# A search of crystals with the zinc-blende structure for a given estimated Vickers hardness

Which of the 8 crystals with the zinc-blende structure has an estimated Vickers hardness of 59.02 GPa? A result within 0.40 GPa is accepted, and the estimated Vickers hardness is obtained for each candidate separately from PBE+D3 calculations in VASP 6.6.1.

Earlier calculations provide the mean nearest-neighbour distance for every candidate, as given in the following table.

```
candidate  mean nearest-neighbour distance (Å)
SnC                                      2.198
GaAs                                     2.472
GaSb                                     2.672
AlSb                                     2.683
AlAs                                     2.467
BN                                       1.566
InSb                                     2.848
InAs                                     2.658
```

For crystals with the zinc-blende structure, earlier results indicate that the estimated Vickers hardness is mostly lower where the mean nearest-neighbour distance is larger. This trend is used in choosing the next candidate. For SnC, taken first, the estimated Vickers hardness comes out as 12.85 GPa. As the result is too low, BN is taken next, its mean nearest-neighbour distance of 1.566 Å being smaller. The calculation gives 58.84 GPa. This crystal meets the target within the tolerance, and no further candidates are examined after two runs.